The question was at which biaxial strain in the (10-10) plane the maximum zone-centre phonon frequency without LO shift of CaZn2P2 (P-3m1) would come to 310.77 cm⁻¹, with a tolerance of 2.00 cm⁻¹. Calculations with MACE-MPA-0+D3(BJ) in MACE 0.3.16 were used to answer it. Runs could be carried out only at -3, -1.5, 0, +1.5 and +3 %.

A first run was made at +3 %. It gave 282.83 cm⁻¹.

The first result, obtained at the end of the available range, was too low. Only one direction was left to search, and 0 % was tried next. It gave 301.38 cm⁻¹.

The last two runs, joined by a straight line, pointed to about -1.5 %. The next run was therefore made at -1.5 %, the nearest available setting, and gave 310.47 cm⁻¹.

This met the requirement, and no further runs were made.

For reference, the runs described above are given below in the order in which they were performed.

| strain (%) | max. phonon at Γ, no LO shift (cm⁻¹) |
|---|---|
| 3 | 282.83 |
| 0 | 301.38 |
| -1.5 | 310.47 |